Among 10 crystals of space group P-43m that contain nitrogen, we look for one with a lattice parameter a of 3.856 Å ± 0.070 Å. Candidates are calculated one by one with GFN1-xTB in tblite. The table lists the known mean atomic mass of every candidate.

| candidate | mean atomic mass (u) |
|---|---|
| B4P3N | 18.77 |
| B4PN3 | 14.53 |
| Ga4SbN3 | 55.33 |
| B4As3N | 35.25 |
| Ga4As3N | 64.71 |
| Ga3SbN4 | 48.37 |
| B4SbN3 | 25.88 |
| In4P3N | 70.78 |
| B4AsN3 | 20.02 |
| In4As3N | 87.26 |

The choice follows a trend from earlier results for crystals of space group P-43m that contain nitrogen: where the mean atomic mass is higher, the lattice parameter a is mostly larger as well. The first calculation, for B4SbN3, gives a lattice parameter a of 4.112 Å. The value is too high. Moving to a lower mean atomic mass, we take B4P3N, whose mean atomic mass is 18.77 u, and obtain 4.357 Å. The result for B4P3N moved away from the target, against the rule of thumb, so the mean atomic mass is not all that counts. The search continues. Since the value exceeds the target, we pick B4PN3, with a lower mean atomic mass of 14.53 u. Its result is 3.894 Å. This is the crystal the search was looking for. It took three runs.